## Tuning the volume per atom of HfB2 (P6/mmm) by strain along [0001] under uniaxial stress

Using GPAW with SCAN, we search for the strain along [0001] under uniaxial stress giving HfB2 (P6/mmm) a volume per atom of 9.673 Å³, within 0.010 Å³. Runs can only be done at -1.6, -0.8, 0, +0.8 and +1.6 %.

The first run, at -0.8 %, gives 9.714 Å³.

So far the result is too high. Given that stretching a crystal usually gives it more volume, -1.6 % is the natural next step, and it gives 9.667 Å³. This lies within the tolerance of the target, so the search ends after two runs.